At which biaxial strain in the (001) plane does the minimum direct gap of PbSe (rock salt) reach 0.47 eV, within 0.01 eV? Calculations with PBE in Quantum ESPRESSO 7.5 answer this. Only the settings -1.6, -0.8, 0, +0.8 and +1.6 % are available for a run, and the search stays within them.

The search begins at 0 %, which gives 0.43 eV. This is too low, and a single run does not show which way to go. A second run at -1.6 % gives 0.33 eV. A linear estimate from the last two runs puts the target near +0.64 %. We run the nearest available setting, +0.8 %, and obtain 0.47 eV. That is close enough to the target of 0.47 eV, and the search ends here.